## Finding the strain along [001] under uniaxial stress at which Ba3SrZr2O8 (Amm2) reaches a target band gap

To find the strain along [001] under uniaxial stress that brings the band gap of Ba3SrZr2O8 (Amm2) to 5.165 eV (tolerance 0.009 eV), we ran a series of HSE06@PBE calculations in GPAW. Prior to these calculations, all structures were relaxed with r2SCAN. Only the settings -1.5, 0, +1.5 and +3 % are accessible in the present set of runs.

Our initial setting of 0 % gives 5.057 eV. Being too low, the result alone does not indicate the way to go, so we tried +1.5 % next and obtained 5.122 eV. At +3 %, the setting closest to the linear estimate of +2.5 %, the result is 5.159 eV. The result agrees with the target of 5.165 eV within the tolerance, so the search stopped here.